Which biaxial strain in the (0001) plane brings the density of ZnTe (wurtzite) to 5.648 g/cm³, within 0.009 g/cm³? Calculations with PBE+D3(BJ) in ABINIT can answer this. No settings other than -0.5, 0, +0.5 and +1 % can be used for the runs.

At 0 %, the calculation gives 5.673 g/cm³. At this point the result is too high. It is known that stretching a crystal usually lowers its density, so the search moves to +1 %. This gives 5.589 g/cm³. A straight line through the last two runs reaches the target at about +0.30 %. The nearest available setting is +0.5 %, which gave 5.630 g/cm³. The search ends without a suitable setting. The target of 5.648 g/cm³ lies between the results for 0 % and +0.5 %, which are neighbouring settings, but neither result falls within the tolerance. The closer of the two is +0.5 %, with 5.630 g/cm³. A linear interpolation between the two results reaches the target at roughly +0.29 %.